A screen of films with (110) faces that contain iodine by ionisation energy

Which of 12 films with (110) faces that contain iodine has an ionisation energy of 5.03 eV, within 0.04 eV? The ionisation energy is calculated for one candidate at a time. The calculations use PBE in VASP 6.6.1.

The table below shows the mean nearest-neighbour distance for each candidate. These values come from earlier calculations.

```
candidate        crystal structure                     film  mean nearest-neighbour distance (Å)
CsK2I3(110)                      –   10 Å, K at the surface                                 3.83
LiI(110)                 rock salt                   12.8 Å                                 2.81
AgIO4(110)                   I-42m                   11.1 Å                                 1.90
CsRb2I3(110)                     –  10 Å, Rb at the surface                                 3.91
KTlI2(110)                  P4/mmm                   15.3 Å                                 3.62
NaAlAsI(110)                  Fmmm                    5.9 Å                                 2.62
TlI(110)                 rock salt                   12.6 Å                                 3.45
CsI(110)                         –  10 Å, Cs at the surface                                 4.00
CsTl2I3(110)                     –  10 Å, Tl at the surface                                 3.76
KI(110)                  CsCl type                   12.3 Å                                 3.70
Cs2PtI2Br4(110)                  –    8 Å, I at the surface                                 2.82
Cs2SnI4Br2(110)               Imm2                    6.9 Å                                 3.03
```

Earlier results cover films with (110) faces that contain iodine. In them, the ionisation energy is mostly lower where the mean nearest-neighbour distance is larger. This helps decide which candidate to try.

The first candidate is CsTl2I3(110). Its ionisation energy comes out at 5.58 eV. The result is above the target. A crystal with a larger mean nearest-neighbour distance is needed. CsRb2I3(110) has a mean nearest-neighbour distance of 3.91 Å, and it gives 5.06 eV. This crystal meets the target of 5.03 eV. The search is complete.